**Searching films that contain silicon for a wanted work function**

Which of these 14 films that contain silicon has a work function of 4.89 eV, within 0.04 eV? The work function is calculated with PBE in the unnamed code, one candidate at a time. The mean nearest-neighbour distance of every candidate is already known from earlier calculations:

| candidate | crystal structure | film | mean nearest-neighbour distance (Å) |
|---|---|---|---|
| TiSi(010) | Pnma | 5.5 Å | 2.4513 |
| Ru2SiGe(100) | P2_1 | 4.8 Å | 2.4348 |
| Ti2SiGe(110) | P2/m | 9.1 Å | 2.5886 |
| Si3PbC4(11-20) | P3m1 | 4.9 Å | 1.8271 |
| CoPtSi4(11-20) | R-3m | 3.9 Å | 2.3015 |
| Ni3IrSi2Ge2(100) | I4mm | 11.6 Å | 2.3882 |
| VCoSi(110) | half-Heusler | 9.6 Å | 2.2847 |
| W2MoSi6(010) | Fmmm | 11.8 Å | 2.5661 |
| PtSi2SnC2(010) | Imm2 | 4.8 Å | 1.9769 |
| HfTiSi2(010) | – | 8 Å, Hf at the surface | 2.6403 |
| VNi2Pd2Si2Ge(010) | – | 12 Å, V at the surface | 2.3894 |
| Ni2RuSi6(001) | Immm | 11.7 Å | 2.3711 |
| TiVSi4(010) | Amm2 | 8.7 Å | 2.4625 |
| WSiGe(110) | – | 14 Å, Ge at the surface | 2.5810 |

The choice is guided by earlier results for films that contain silicon, where the work function is mostly smaller when the mean nearest-neighbour distance is larger.

First up is W2MoSi6(010). Its work function comes out at 4.48 eV. That is too low, so next comes a crystal with a smaller mean nearest-neighbour distance: CoPtSi4(11-20), at 2.3015 Å. It gives 4.72 eV. Too low. We move to a smaller mean nearest-neighbour distance and try PtSi2SnC2(010) (1.9769 Å), which gives 4.86 eV. That fits, so the search stops with this crystal.